Calculations with SevenNet-0 in SevenNet 0.13.0 determine at which biaxial strain in the (110) plane the strain normal to the plane of KNaTa2O6 (P4/mmm) reaches 0.88 % within 0.20 %. Computations were restricted to -2.4, -1.2, +1.2 and +2.4 %.

The calculation at +1.2 % comes first and gives -0.87 %. Because a crystal that is stretched in a plane usually gets thinner across it, a value that is too low calls for -1.2 %. This gives 0.90 %. The result matches the target of 0.88 % within tolerance, and no further runs are needed.